**Finding the strain along [100] under uniaxial stress that gives Ga2PN (Cm) a chosen mean nearest-neighbour distance**

The aim here is to find the strain along [100] under uniaxial stress that gives Ga2PN (Cm) a mean nearest-neighbour distance of 2.082 Å, within 0.001 Å. All runs use PET-OMat-S, in UPET. Values can be obtained at -1, 0, +1 and +2 %, but not in between.

The search starts at 0 %. This gives 2.085 Å.
The next run uses -1 % and gives 2.082 Å. This choice follows from the last result, which was too high, and from the fact that stretching a crystal usually moves its atoms apart.
This is within the tolerance. The search ends here.